The task is to tune the biaxial strain in the (010) plane for Te2H3C4NO (P-1) until its density is 3.43 g/cm³, give or take 0.01 g/cm³. Each run is an rVV10 calculation in the unnamed plane-wave code. Only -2, -1, 0, +1 and +2 % can be used as settings.

We start at 0 %. The result is 3.47 g/cm³. The current result is too high. We know that stretching a crystal usually lowers its density. So we move to +2 %. The result there is 3.39 g/cm³. Draw a straight line through the last two points. It hits the target near +1.0 %. The next run is at +1 % and gives 3.43 g/cm³. This meets the target of 3.43 g/cm³. The search took three runs.